Problem: at which strain along [1-100] under uniaxial stress does the uniaxial stress of YGaIn2O6 (R3) reach 3.12 GPa, within 0.30 GPa? We answer this with PBE calculations in the unnamed plane-wave code. Calculations are available only at the following settings: -2, -1, +1 and +2 %.

To start, we try −2 %, which gives −3.43 GPa. Physics tells us that more stretching needs more tensile stress. With the current value too low, the search moves to +1 %, which gives 1.60 GPa. From a linear estimate based on the last two results, the target lies near +1.9 %. At +2 %, the closest setting, the result is 3.12 GPa. Here the result meets the target within the tolerance, and the search is complete after three runs.